The goal here is to find the biaxial strain in the (001) plane at which MgBe3Ge4P8 (C2) has a mean nearest-neighbour distance of 2.2332 Å, within 0.0010 Å. We answer this with PET-OMat-S, using UPET. Keep in mind that the settings are fixed in advance. Only -2.25, -1.5, -0.75 and 0 % can be used.

The first run, at 0 %, gives 2.2404 Å. At this point the value is too high. It is known that stretching a crystal usually moves its atoms apart, so the search moves to -1.5 %. The result there is 2.2237 Å. A straight line through the last two runs reaches the target at about -0.65 %. The nearest available setting is -0.75 %, which gives 2.2331 Å. That is close enough to 2.2332 Å, and no further runs are needed.